To find the strain along [11-20] under uniaxial stress for which the volume per atom of WMoSe2S2 (P3m1) is 17.985 Å³ (within 0.020 Å³), I ran a series of GFN1-xTB calculations in tblite 0.8.0. Only -1, 0, +1 and +2 % can be used as settings.

A first run at 0 % results in 18.111 Å³. The value so far is too high. Since stretching a crystal usually gives it more volume, I moved to −1 %, which gave 17.981 Å³. This falls within the tolerance, which ends the search after two runs. Interpolated between the calculated points, the setting for exactly 17.985 Å³ is roughly −0.97 %.